**A target volume per atom sought across crystals of space group P3m1**

This entry documents a search among 10 crystals of space group P3m1 for a volume per atom of 13.83 Å³ (tolerance 0.60 Å³), evaluating candidates individually with rev-vdW-DF2 in CP2K. The mean atomic mass of each candidate is already known and is listed below.

```
candidate   mean atomic mass (u)
Cd5PbSe3S3                    92
Zr4TeSe6S                     83
SiGe                          50
TaPF                          77
Si5Ge2C5                      29
ScAlN2                        25
GaGe2SbSe5                    81
ZrMoTe3Se                    108
Hf3TeSe3S2                   107
W3MoSe6S2                     99
```

Among crystals of space group P3m1, a higher mean atomic mass has mostly gone with a larger volume per atom in earlier results, and the search uses this as a guide. TaPF is taken first. Its volume per atom comes out as 16.70 Å³. As the result exceeds the target, the next candidate should have a lower mean atomic mass. SiGe, with 50 u, yields 22.02 Å³. SiGe moved the result away from the target, showing that the mean atomic mass is not all that matters. As the result exceeds the target, the next candidate should have a lower mean atomic mass. ScAlN2, with 25 u, yields 12.44 Å³. On a straight line through the last two points, the target corresponds to a mean atomic mass of approximately 29 u. The nearest remaining crystal, Si5Ge2C5 (29 u), gives 13.80 Å³. As the result falls within the tolerance, this crystal is the one the search was for.